Among 9 crystals that contain zirconium, one with a volume per atom of 11.7 Å³, within 0.5 Å³, is sought. Calculations use r2SCAN in the unnamed code, for one candidate at a time.

We already know the mean atomic mass of every candidate. The values are listed here.

| candidate | structure | mean atomic mass (u) |
|---|---|---|
| Zr3O | P6_3/mmc | 72 |
| ZrC | rock salt | 52 |
| ZrO2 | P4_2/nmc | 41 |
| ZrO2 | P2_1/c | 41 |
| BaZrS3 | Pnma | 65 |
| Zr2B3 | P-3m1 | 43 |
| ZrSiO4 | I4_1/amd | 31 |
| ZrSnTe | P4/nmm | 113 |
| Zr3S | P6_322 | 76 |

In earlier results for crystals that contain zirconium, the mean atomic mass and the volume per atom mostly rise together. A higher mean atomic mass thus points to a larger volume per atom. This guides the choice.

1. The search begins with BaZrS3, which gives a volume per atom of 25.2 Å³.
2. The value exceeds the target. A lower mean atomic mass is called for. ZrSiO4 has 31 u and gives 10.9 Å³.
3. The result is too low. We turn to a higher mean atomic mass and choose ZrO2 (P4_2/nmc) (41 u). It yields 11.3 Å³.

This crystal meets the target of 11.7 Å³. No more candidates need testing.